Among 14 crystals of space group R3m that contain arsenic, a volume per atom of 33.07 Å³ (tolerance 0.80 Å³) is sought. Each candidate is calculated in turn with PET-OMat-S using UPET.

Known values of mean atomic mass for the candidates:

```
candidate    mean atomic mass (u)
AlGaAsP                      50.7
Al4GaAsP4                    37.6
GaInSbAs                     95.3
Li4CuAgAs2                   43.6
In4Sb3As                    112.4
B12AsP                       16.8
Ga5SbAs3P                    72.6
NiSnAs2                      81.8
ZnAlAsS                      49.8
Ga4Sb3As                     89.9
SrAsH                        54.5
Al3In4As4P3                  66.6
In4CdAs4S                    90.3
SrTiNi2As2                   67.1
```

In earlier results for crystals of space group R3m that contain arsenic, the volume per atom is mostly larger when the mean atomic mass is higher. This is used to choose the next candidate.

Run 1 is In4CdAs4S. Its volume per atom is 29.07 Å³.

To bring the value up, In4Sb3As is taken next, with a higher mean atomic mass of 112.4 u. It gives 34.80 Å³.

A linear estimate from the last two results gives a mean atomic mass of about 105.7 u. The closest remaining candidate is GaInSbAs (95.3 u), which yields 30.18 Å³.

The search stops here with no match. For the mean atomic mass, the results so far and the search rule give a range of 95.3 u to 112.4 u, which contains no untried candidate. In total, three runs were made, and the closest was In4Sb3As with 34.80 Å³.